Searching crystals with the rock-salt structure for a target maximum zone-centre phonon frequency without LO shift

Target: a maximum zone-centre phonon frequency without LO shift of 309.07 cm⁻¹ ± 8.00 cm⁻¹, sought among 13 crystals with the rock-salt structure. Each candidate is a separate PBE+D3 calculation in Quantum ESPRESSO 7.5.

Values of mean nearest-neighbour distance from earlier calculations are listed for every candidate below.

| candidate | mean nearest-neighbour distance (Å) |
|---|---|
| KH | 2.8207 |
| CaS | 2.8338 |
| MgS | 2.5969 |
| SrTe | 3.3287 |
| SrSe | 3.1212 |
| LiBr | 2.7177 |
| InN | 2.3341 |
| InBi | 3.1374 |
| CaSe | 2.9541 |
| LiF | 1.9967 |
| LiCl | 2.5419 |
| NaCl | 2.8295 |
| CaTe | 3.1673 |

Among crystals with the rock-salt structure, a larger mean nearest-neighbour distance has mostly gone with a lower maximum zone-centre phonon frequency without LO shift in earlier results. The search used this as a guide.

MgS is calculated first and gives 238.41 cm⁻¹. To bring the value up, a candidate with a smaller mean nearest-neighbour distance is needed. InN, whose mean nearest-neighbour distance is 2.3341 Å, gives 267.17 cm⁻¹. Too low. Moving to a smaller mean nearest-neighbour distance, the search takes LiF, at 1.9967 Å, which returns 307.89 cm⁻¹. That matches 309.07 cm⁻¹ closely enough, so the search stops after three runs.